A worked search through crystals of space group Cmmm for a given formation energy

Here it is shown how one of 13 crystals of space group Cmmm can be found with a formation energy within 0.1000 eV/atom of -1.6737 eV/atom. Each calculation is made with PBEsol in VASP 6.6.1 and covers a single candidate. From earlier calculations, the mean nearest-neighbour distance is already available for every candidate. These values are shown below.

```json
[
  {"candidate": "TlBiCl4", "mean nearest-neighbour distance (Å)": 2.760},
  {"candidate": "AgSn3", "mean nearest-neighbour distance (Å)": 3.183},
  {"candidate": "CrNi5", "mean nearest-neighbour distance (Å)": 2.434},
  {"candidate": "TaAlCu", "mean nearest-neighbour distance (Å)": 2.735},
  {"candidate": "Sn3Se2S", "mean nearest-neighbour distance (Å)": 2.919},
  {"candidate": "LuNbO4", "mean nearest-neighbour distance (Å)": 2.010},
  {"candidate": "AlIn", "mean nearest-neighbour distance (Å)": 3.045},
  {"candidate": "Al4CuRh", "mean nearest-neighbour distance (Å)": 2.517},
  {"candidate": "Ca4TaFeO8", "mean nearest-neighbour distance (Å)": 1.998},
  {"candidate": "Ni3PtGe4", "mean nearest-neighbour distance (Å)": 2.571},
  {"candidate": "HfTiSi2", "mean nearest-neighbour distance (Å)": 2.631},
  {"candidate": "Ti2NbN3", "mean nearest-neighbour distance (Å)": 2.108},
  {"candidate": "HfNb3Se8", "mean nearest-neighbour distance (Å)": 2.532}
]
```

From earlier results it is known that, for crystals of space group Cmmm, the formation energy is mostly higher when the mean nearest-neighbour distance is larger. This rule, which is limited to crystals of space group Cmmm, is followed here. The calculation is first made for Al4CuRh, giving -0.3600 eV/atom. This result is too high, so a crystal with a smaller mean nearest-neighbour distance is chosen next: Ti2NbN3, whose mean nearest-neighbour distance is 2.108 Å. It gives -1.7095 eV/atom. This result lies within the tolerance, and the search among the crystals is stopped here after two runs.